To find which of 16 crystals that contain vanadium reaches an effective electron mass of 0.8 mₑ (within 0.2 mₑ), candidates were run one by one with PBEsol in Quantum ESPRESSO.

Known values of the minimum direct gap, from earlier calculations, are as follows.

| candidate | minimum direct gap (eV) |
|---|---|
| Sr2VGaO6 (Fm-3m) | 1.60 |
| TaVO5 (Pmc2_1) | 1.91 |
| V2AlGaO8 (P-1) | 1.99 |
| Mg3VN3 (Cmcm) | 0.52 |
| ScV2GaO8 (P-1) | 2.21 |
| TaVS5 (P2_1/m) | 0.86 |
| VZn3N3 (P6_3/mmc) | 0.46 |
| V2AgHO6 (R3) | 1.08 |
| V2Te2O9 (Fdd2) | 2.13 |
| MgVSbO6 (Cm) | 1.95 |
| VInCd2O6 (C2/m) | 1.22 |
| Rb3VO8 (I-42m) | 1.33 |
| Ca2VBO6 (R3) | 2.91 |
| VBS4 (I-4) | 0.53 |
| NbVWO8 (Cm) | 1.88 |
| V2GaBiO8 (P-1) | 1.84 |

Guided by earlier results for crystals that contain vanadium, where a larger minimum direct gap mostly came with a larger effective electron mass, the search picks candidates accordingly.

A first calculation for V2AlGaO8 returns 2.3 mₑ. That is too high, so a crystal with a smaller minimum direct gap is next: Sr2VGaO6, with a minimum direct gap of 1.60 eV. It gives 1.5 mₑ. A straight line through the last two results puts the target at a minimum direct gap of about 1.26 eV. Of the remaining candidates, VInCd2O6 comes nearest (1.22 eV), and it gives 1.1 mₑ. From the last two results, a linear estimate calls for a minimum direct gap of roughly 0.93 eV. Next is TaVS5, with 0.86 eV, returning 1.5 mₑ. Against expectation, TaVS5 lands further from the target. Minimum direct gap alone does not decide the outcome, and the search goes on. Next, Mg3VN3, picked for its smaller minimum direct gap of 0.52 eV because the last value was too high. It returns 0.2 mₑ. The next choice follows a straight line through the last two results, which reaches the target at a minimum direct gap near 0.68 eV. Nearest remaining is VBS4 (0.53 eV), with 0.7 mₑ. That matches the target of 0.8 mₑ, and the search ends after six runs.